Finding the biaxial strain in the (0001) plane that gives WS2 (P6_3/mmc) a target mean nearest-neighbour distance

This search asks which biaxial strain in the (0001) plane gives WS2 (P6_3/mmc) a mean nearest-neighbour distance of 2.400 Å, within 0.002 Å. The calculations are done with PET-MAD-S 1.6+D3(BJ) in UPET 0.3.1. Runs can be done at -2.4, -1.2, 0, +1.2 and +2.4 %, but not at any setting in between or beyond.

Our starting point is +2.4 %, which gives 2.429 Å. So far the value is too high. Since stretching a crystal usually moves its atoms apart, the next setting to try is +1.2 %, which gives 2.418 Å. From a straight line through the two latest results, the target should be reached at about −0.8 %. Running at −1.2 %, the nearest option, gives 2.399 Å. That meets the target of 2.400 Å. The search is complete after three runs.